At which biaxial strain in the plane normal to [111] does the band gap of Cu3N (Pm-3m) come to 0.09 eV, within 0.01 eV? This question is addressed by PBE calculations performed with the unnamed plane-wave code. Runs are available exclusively at 0, +0.5, +1, +1.5, +2 and +2.5 %, and no intermediate settings were examined.

The first calculation, at +2 %, gives 0.11 eV.

The value so far is above the target. To establish the direction of change, a second run is made at +1.5 %, returning 0.14 eV.

The last two runs, joined by a straight line, indicate a setting of about +2.33 %. The nearest available choice is +2.5 %, returning 0.09 eV.

The result agrees with 0.09 eV to within the tolerance, so the search ends here, after three runs in total.